Target maximum zone-centre phonon frequency without LO shift in crystals of space group I4mm: candidate search

Among 11 crystals of space group I4mm, one with a maximum zone-centre phonon frequency without LO shift of 231.7 cm⁻¹ ± 20.0 cm⁻¹ is sought. Each candidate is calculated in turn, using MACE-MPA-0 in MACE 0.3.16.

The table lists the mean atomic mass of each candidate, known beforehand.

\begin{tabular}{lr}
\hline
candidate & mean atomic mass (u) \\
\hline
GePb3O4 & 95 \\
SrGdCuO4 & 53 \\
ZrTi3CrN5 & 36 \\
Ba4BiPSe & 124 \\
VCoNiSi6 & 37 \\
Hf2TiCN2 & 74 \\
YZnPt & 116 \\
KNa2LiO2 & 21 \\
CeGaNi2As & 80 \\
CoPt3Si4 & 95 \\
Ti2Cu3IrW2 & 106 \\
\hline
\end{tabular}

For crystals of space group I4mm, earlier results indicate that maximum zone-centre phonon frequencies without LO shift mostly fall as mean atomic masses rise. Candidates are chosen accordingly.

Starting with KNa2LiO2, the calculation gives 839.1 cm⁻¹. Above target. Ba4BiPSe, whose mean atomic mass is higher at 124 u, gives 197.5 cm⁻¹. From a straight line through the last two points, the target corresponds to a mean atomic mass of about 119 u. YZnPt, at 116 u, comes nearest among those left and yields 199.5 cm⁻¹. That is too low. Next comes a crystal with a lower mean atomic mass: GePb3O4, at 95 u. It gives 460.1 cm⁻¹. Linear estimate: target at mean atomic mass ≈ 113 u. The closest remaining candidate, Ti2Cu3IrW2 at 106 u, gives 236.7 cm⁻¹. This crystal is the one sought. Search complete.